Finding the share of Cu replaced by Ag that gives AlCu (P-1) a target lattice parameter b

We want to find the share of Cu replaced by Ag that brings the lattice parameter b of AlCu (P-1) to 6.484 Å, give or take 0.008 Å, using PBEsol in VASP. Runs can be done at 0, 6.67, 10 and 20 %, but not at any setting in between or beyond.

A first calculation at 0 % yields 6.313 Å. The first run used the setting at one end of the range, and its value came out too low. That leaves only settings on one side, so the next run uses 6.67 %. It gives 6.355 Å. Still short of the target in the same direction, we continue to 10 %, which gives 6.386 Å. A linear estimate from the last two runs points to about 20.5 %. We use 20 %, the nearest setting we can run, and obtain 6.483 Å. That meets the target of 6.484 Å. The search is complete after four runs.